### Selection of a crystal with a chosen minimum direct gap from single layers that contain sulfur

Among 11 single layers that contain sulfur, one is sought whose minimum direct gap equals 1.73 eV to within 0.04 eV. Candidates are calculated one by one with PW91 in SIESTA 5.4.2.

The table lists the mean nearest-neighbour distance of each candidate, taken from earlier calculations.

| candidate | mean nearest-neighbour distance (Å) |
|---|---|
| HfSeS | 2.6035 |
| Hf2TiS6 | 2.4918 |
| PtS2 | 2.4158 |
| ZrSeS | 2.6230 |
| W2MoSe2S4 | 2.4569 |
| SnSeS | 2.6831 |
| ZrTiSnS6 | 2.4974 |
| WMoS4 | 2.4258 |
| Mg2SnSe6S | 2.5654 |
| TiSn2S6 | 2.5301 |
| GeSn3Se7S | 2.6747 |

Earlier results for single layers that contain sulfur show that those with a larger mean nearest-neighbour distance mostly have a smaller minimum direct gap. This guides the choice. The search starts with Hf2TiS6, which gives 0.61 eV. To raise the value, a candidate with a smaller mean nearest-neighbour distance is taken: WMoS4, at 2.4258 Å. The result is 1.71 eV. This crystal is the one sought, and the search ends.